The aim is to find the biaxial strain in the (001) plane at which the minimum direct gap of WO3 (P-42_1m) comes to 0.95 eV, within 0.04 eV. Calculations with AM05 in SIESTA 5.4.2 are used for this. The crystal structures had been relaxed beforehand with a different method, PBE. The available settings are limited to -1.5, -0.75, 0, +0.75 and +1.5 %, and no runs can be made at other values.

At 0 %, the first calculation yields 1.15 eV. The result exceeds the target. To find which way to go, a further run is made at +1.5 %, which gives 1.56 eV.

Drawing a straight line through the last two results places the target at about -0.73 %. The run is made at -0.75 %, the nearest setting, and gives 0.97 eV. This is within the tolerance, and the search ends here.